### The minimum optical phonon frequency of LiAlO2 (R-3m) as the biaxial strain in the (0001) plane is varied

We want to know the biaxial strain in the (0001) plane for which the minimum optical phonon frequency of LiAlO2 (R-3m) comes to 242 cm⁻¹ within 2 cm⁻¹. Calculations with PBEsol, carried out in VASP, will tell us. The calculations in this exercise can only be run at the following settings: -2.4, -1.2, 0, +1.2 and +2.4 %.

Our first run is at 0 %, and it comes out at 257 cm⁻¹. That is above the target, but one point is not enough to know in which direction to move. A second run at +2.4 % gives 235 cm⁻¹. The linear estimate based on the last two runs is about +1.6 %. Since +1.2 % is the nearest setting we have, we run there and find 246 cm⁻¹. Since +1.2 % and +2.4 % are neighbouring settings and neither of their results comes within the tolerance of the target, there is nothing left to try, even though the target of 242 cm⁻¹ lies between them. We therefore record +1.2 %, with 246 cm⁻¹, as the closest setting, and note that linear interpolation puts the target at about +1.6 %.

The table below lists every run described above, in the order in which it was carried out.

```
strain (%)  min. optical phonon at Γ (cm⁻¹)
0                                       257
2.4                                     235
1.2                                     246
```